Aim of this series: the biaxial strain in its plane giving CrGeTe3 (single layer) a film height of 3.524 Å within 0.010 Å, found from runs with MACE-MPA-0 in MACE 0.3.16. Runs were possible only at -2.4, -1.2, 0, +1.2 and +2.4 %.

A first calculation at +1.2 % gave 3.375 Å.

Too low. With only one point the direction was not known, so a second run followed at +2.4 %, giving 3.327 Å.

From a straight line through the last two points, the target lay at about -2.5 %. At -2.4 %, the nearest available setting, the result was 3.521 Å.

That met the target within the tolerance. The search was closed after three runs.